Reaching a wanted band gap in ZrHf3O8 (P-42m): a scan of the biaxial strain in the (001) plane

For ZrHf3O8 (P-42m), the biaxial strain in the (001) plane is varied until the band gap reaches 4.099 eV within 0.020 eV, with each run calculated by PBE in CP2K. The choice is limited to 0, +0.8, +1.6 and +2.4 %, because runs were possible only at these settings.

A first run at +0.8 % results in 4.261 eV. The value is too high. Since a single run does not show the direction, a second run follows at 0 %, giving 4.399 eV. A linear estimate from the last two runs puts the target at about +1.74 %, so the next run is at +1.6 %, the nearest setting available. It gives 4.098 eV. This meets the target within the tolerance, which ended the search.

The runs described so far are summarised below in the order in which they were made.

| strain (%) | band gap (eV) |
|---|---|
| 0.8 | 4.261 |
| 0 | 4.399 |
| 1.6 | 4.098 |